Crystals of space group C2 that contain nitrogen: picking one by its mean nearest-neighbour distance

We search 11 crystals of space group C2 that contain nitrogen for a mean nearest-neighbour distance of 2.335 Å, within 0.008 Å, calculating one candidate at a time with PBE in VASP.

The mean atomic mass is known for each crystal, and we list it below:

```
candidate       mean atomic mass (u)
Al3Ga3In2As6N2                    62
YSc2Al2GaN6                       32
In2AgAuI2N2                      102
AlInN2O8                          25
ZrHf2CN2                          81
ScInN2                            47
Sc3GaIn2N6                        43
Ta4Nb2CN2                        106
ScAlN2                            25
Hf2CN                             96
ScGaN2                            36
```

Here the mean atomic mass helps us. For crystals of space group C2 that contain nitrogen, earlier results show that a higher mean atomic mass mostly means a larger mean nearest-neighbour distance, so we pick candidates accordingly.

1. We try AlInN2O8 first and find 1.477 Å.
2. Too low. We move to a higher mean atomic mass and take In2AgAuI2N2, whose mean atomic mass is 102 u. It gives 2.335 Å.

We hit the target with In2AgAuI2N2, at 2.335 Å, after two runs.